The task: find the pressure at which Al2GaBN4 (P-6m2) has a density of 3.608 g/cm³, within 0.020 g/cm³. We calculate with PBE+D3(BJ) in the unnamed plane-wave code. Here the calculation accepts only a few settings, namely 0, 1, 2, 3 and 4 GPa.

A first calculation at 0 GPa gives 3.291 g/cm³.

So far the result is too low. We know that pressure raises the density. This points us to 1 GPa, and the run there gives 3.391 g/cm³.

We fit a straight line to the last two runs and read off about 3.2 GPa. The run at 3 GPa, nearest to that, gives 3.550 g/cm³.

A linear estimate from the last two runs points to about 3.7 GPa. We run at 4 GPa, the closest setting we have, and get 3.616 g/cm³.

This is within the tolerance, so the search stops here.